Which of 15 crystals that contain molybdenum has a formation energy of -0.57 eV/atom (tolerance 0.04 eV/atom)? Candidates are evaluated sequentially with PBE+D3(BJ) in GPAW.

For guidance, the already known mean atomic mass of the candidates is tabulated below.

| candidate | structure | mean atomic mass (u) |
|---|---|---|
| NbMoS4 | Cm | 52.85 |
| TiWMo2Se8 | Pm | 87.95 |
| TaMoSb2Cl2 | P-6m2 | 98.55 |
| WMoSe4 | P-3m1 | 99.28 |
| MoAsF | R3m | 63.29 |
| TiWMo2Te2Se6 | Cm | 96.05 |
| WMoSe4 | C2/m | 99.28 |
| MoBiBr | P-6m2 | 128.28 |
| NbW2MoS8 | Pmm2 | 67.75 |
| Mo4Te2Se3S3 | Pm | 81.01 |
| HfW2MoS8 | P3m1 | 74.88 |
| MoAsI | R3m | 99.26 |
| CrMoGe2Te6 | R3 | 105.88 |
| ReMoSeS3 | P-6m2 | 76.22 |
| WMoTe2S2 | Cm | 99.85 |

For crystals that contain molybdenum, a higher formation energy is mostly found together with a higher mean atomic mass, according to earlier results. Candidates are chosen accordingly.

The first calculation, for Mo4Te2Se3S3, yields -0.69 eV/atom. The value falls short of the target. TiWMo2Te2Se6, whose mean atomic mass is higher at 96.05 u, is calculated next. It gives -0.58 eV/atom. This is the crystal that was sought, and the search ends.